The question addressed here is at which share of Y replaced by Al the effective electron mass of YF3 (ReO3 type) comes to 0.576 mₑ, allowing a deviation of 0.006 mₑ. Calculations with PBEsol, run in VASP, are used to answer it. Calculations in this data set can be run only at 0, 25, 50, 75 and 100 %, and no intermediate settings are available.

At 0 %, the starting point, the calculation yields 0.655 mₑ. The search began at one end of the settings, where the result turned out too high. Only one direction was left open after that, and the following run, at 50 %, gave 0.595 mₑ. From a straight line through the previous two points, the target should lie at about 66 %. The run at 75 %, the closest setting available, returns 0.579 mₑ. This is within the tolerance of the target, so the search ended here after three runs.

Each run mentioned in this section appears in the table below, arranged in the order of execution.

```json
[
  {"share replaced (%)": 0, "electron mass (mₑ)": 0.655},
  {"share replaced (%)": 50, "electron mass (mₑ)": 0.595},
  {"share replaced (%)": 75, "electron mass (mₑ)": 0.579}
]
```